Calculations with r2SCAN in the unnamed plane-wave code are used to find the thickness of a film with (11-20) faces at which the surface energy of VMoN2 (P-6m2) matches 2.803 J/m², with a tolerance of 0.006 J/m². Runs were possible at 4.2, 5.6, 7 and 8.4 Å only, and the discussion below is confined to these settings.

The search begins at 7 Å, where the result is 2.786 J/m². This value is below the target, and a single run does not reveal in which direction the setting should change. A second calculation is therefore made at 4.2 Å, giving 2.909 J/m². The target falls between the values obtained at 4.2 Å and at 7 Å. A run at 5.6 Å, lying between them, yields 2.801 J/m². At 5.6 Å, the calculation gives 2.801 J/m², which satisfies the target of 2.803 J/m². In total, three runs were required.